Among 14 crystals that contain silicon, we look for a longitudinal speed of sound of 6.31 km/s within 0.10 km/s. Candidates are run one after another, with PBEsol in VASP 6.6.1. The mean atomic mass of each candidate is already known:

\begin{tabular}{lrr}
\hline
candidate & structure & mean atomic mass (u) \\
\hline
Ta2SiGe & Pmm2 & 116 \\
Si3SnC2 & P321 & 38 \\
HfSi2SnO8 & Pmmm & 40 \\
SiGeSn2O8 & Cmmm & 39 \\
GaCuSiSe4 & I-4 & 68 \\
IrSi & P2\_13 & 110 \\
PtSi & Pnma & 112 \\
WSiGe & P4/mmm & 95 \\
AlRu3Si2 & P-3m1 & 64 \\
CaSi & Cmcm & 34 \\
Mg4TiSiO8 & P3m1 & 22 \\
ScZrCo4Si4 & Cmmm & 48 \\
Sr6Si2SO & C2/m & 63 \\
SiO2 & rutile & 20 \\
\hline
\end{tabular}

Earlier results for crystals that contain silicon show that a higher mean atomic mass mostly goes with a lower longitudinal speed of sound. This guides the choice.

1. The search begins with HfSi2SnO8. The result is 7.72 km/s.
2. Since the result is too high, the next candidate has a higher mean atomic mass: AlRu3Si2, at 64 u, giving 7.09 km/s.
3. A straight line through the last two results puts the target at a mean atomic mass of about 94 u. Of the remaining crystals, WSiGe comes nearest (95 u). It gives 6.33 km/s.

The target is met by WSiGe, at 6.33 km/s, after three runs.